At which pressure does the volume per atom of TiOF2 (P4/mmm) reach 13.20 Å³, within 0.02 Å³? Calculations with LDA in ABINIT 10.8.3 answer this. Runs could be performed at 0, 1.5, 3, 4.5 and 6 GPa and at no other settings.

The search begins at 0 GPa, which gives 13.47 Å³. Here the value was too high, and pressure lowers the volume per atom. The next setting chosen on that basis was 3 GPa, giving 13.21 Å³. Since this is within the tolerance of the target value, the search was complete after two runs.